For HfSi2SnO8 (P2), the biaxial strain in the (010) plane is adjusted until the minimum direct gap comes to 4.40 eV, within 0.01 eV. The minimum direct gap is calculated with r2SCAN in VASP 6.6.1. Runs are available only at -1, 0, +1 and +2 %.

Starting at 0 %, the calculation gives 4.35 eV. The result is too low. To learn the direction, a second run is made at +2 %. It gives 4.19 eV.

A straight line through the last two runs reaches the target at about −0.6 %. The nearest available setting is −1 %. It gives 4.40 eV. The search finished after three runs. The last result is within the tolerance.

The runs are summarized in the table below. They appear in the order in which they were carried out.

| strain (%) | minimum direct gap (eV) |
|---|---|
| 0 | 4.35 |
| 2 | 4.19 |
| −1 | 4.40 |